Finding the biaxial strain in the (0001) plane that gives ZnCO3 (R-3c) a chosen volume per atom

For ZnCO3 (R-3c), the volume per atom is to reach 10.04 Å³, within 0.01 Å³. The biaxial strain in the (0001) plane needed for this is found with MACE-MPA-0 calculations in MACE 0.3.16. The available runs are limited to 0, +0.5, +1 and +1.5 %.

A first run is made at 0 %. The result is 9.87 Å³.

The result so far is too low. Since stretching a crystal usually gives it more volume, the next setting is +0.5 %. It gives 9.93 Å³.

A straight line through the last two points crosses the target at about +1.42 %. The run at +1.5 %, the nearest setting, gives 10.04 Å³.

This lies close enough to the target of 10.04 Å³. The search stops after three runs.